The task is to find the biaxial strain in the (100) plane that brings the volume per atom of YSc2InN4 (Pmmm) to 12.67 Å³ within 0.04 Å³. To this end, calculations were performed with PBEsol in VASP. It should be noted that results can be obtained only at 0, +1, +2 and +3 %.

The initial run was made at 0 % and produced 12.37 Å³. It is established that stretching a crystal usually gives it more volume. Given that the value so far is too low, the next setting to examine is +2 %, and its result is 12.75 Å³. The target lies between the results at 0 % and +2 %, so the next run was made at +1 %, which lies between them. It gave 12.56 Å³. The search ends without a setting that satisfies the tolerance. The target of 12.67 Å³ falls between the results for the adjacent settings +1 % and +2 %, and both remain outside the tolerance. Of these, +2 % comes closest, giving 12.75 Å³. A straight line between the two results would reach the target at about +1.6 %.